At which biaxial strain in the (0001) plane does the density of Si5SnC6 (R3) reach 3.950 g/cm³, within 0.010 g/cm³? This is determined by calculations with MACE-MPA-0 in MACE. No settings other than -1.6, -0.8, 0, +0.8 and +1.6 % were considered in the calculations.

The search is started at 0 %, where 4.011 g/cm³ is obtained.
The next run used +1.6 %, which gave 3.904 g/cm³. This setting was chosen on the side indicated by physics, since stretching a crystal usually lowers its density and the preceding value was too high.
A linear estimate through the last two results gives about +0.91 %. The closest available setting, +0.8 %, is used next and yields 3.956 g/cm³.
This value lies within the tolerance, so the search was concluded after three runs.